Among 11 crystals with the antifluorite structure, one with a minimum optical phonon frequency within 7.0 cm⁻¹ of 115.0 cm⁻¹ is sought. Calculations are performed with PET-MAD-S 1.6 in UPET 0.3.1 for a single candidate at a time.

For all candidates, the mean atomic mass is available in advance, as shown below.

```
candidate,mean atomic mass (u)
Al2Cu,39.2
Rb2S,67.7
Li2Pb,73.7
Al2Pt,83.0
Al2Au,83.6
Zn2Sn,83.2
Mg2Sn,55.8
Rb2Se,83.3
Al2Pd,53.5
Li2S,15.3
Cd2Pt,140.0
```

For crystals with the antifluorite structure, earlier results indicate that the minimum optical phonon frequency is mostly lower where the mean atomic mass is higher. This trend is used to choose the next candidate. The first candidate is Rb2Se, with a calculated minimum optical phonon frequency of 75.9 cm⁻¹. The value is below the target. A lower mean atomic mass is therefore sought, and Li2Pb (73.7 u) is calculated next, giving 252.9 cm⁻¹. Drawing a straight line through the two most recent results, one expects the target at a mean atomic mass of roughly 81.2 u. Among those left, Al2Pt (83.0 u) is nearest, and its result is 231.8 cm⁻¹. This is too high, so a crystal with a higher mean atomic mass is taken next. The choice is Zn2Sn, with a mean atomic mass of 83.2 u, and it gives 112.8 cm⁻¹. This crystal therefore meets the target of 115.0 cm⁻¹, and the search concludes after four runs.